The goal is a mean nearest-neighbour distance of 2.517 Å for Al4Ga2Sb3As3 (Cm), with a tolerance of 0.001 Å, and the setting we vary is the biaxial strain in the (100) plane. Each run is a PET-OMAD-S calculation in UPET 0.3.1. Runs exist for -1.5, -0.75, 0, +0.75 and +1.5 %. Those are the only settings we can pick from.

We start at 0 % and get 2.507 Å.

The value so far is too low. We know that stretching a crystal usually moves its atoms apart, so the next setting should lie on the side that corrects this. That points to +1.5 %, which gives 2.517 Å. That meets the target of 2.517 Å within the tolerance. The search took two runs in total.